At which strain along [111] under uniaxial stress does the mean nearest-neighbour distance of ScN (rock salt) come to 2.2230 Å, within 0.0009 Å? This is determined below with LDA in Quantum ESPRESSO 7.5. The settings considered here are restricted to -2, -1, 0, +1 and +2 %.

The search is begun at -1 %, where 2.2096 Å is found. It is known that stretching a crystal usually moves its atoms apart. With the current value too low, the calculation was therefore repeated at 0 %, which yielded 2.2140 Å. From a straight line through the two most recent results, the target is expected at about +2.0 %. The run is made at +2 %, the nearest available setting, and gives 2.2235 Å. With this value, the target of 2.2230 Å is met within the tolerance, so the search was ended after three runs.